# Search over biaxial strain in the (111) plane for a target minimum direct gap in Ge3N4 (Fd-3m)

Using CP2K with PBE+D3(BJ), we look for the biaxial strain in the (111) plane at which the minimum direct gap of Ge3N4 (Fd-3m) comes to 1.96 eV, to within 0.06 eV. Before the calculations, each structure was relaxed with LDA. Runs are possible only at -1, 0, +1 and +2 %.

With 0 % as the starting point, the value is 2.28 eV. With the value above target and no direction yet known, a run at +2 % follows and yields 1.78 eV. A straight line through the last two runs reaches the target at about +1.3 %. The nearest available setting, +1 %, gives 2.08 eV. Neither +1 % nor +2 % hits the target of 1.96 eV within the tolerance, although the two neighbouring settings bracket it. With 2.08 eV, +1 % comes closest. On a straight line between their results, the target falls at about +1.4 %.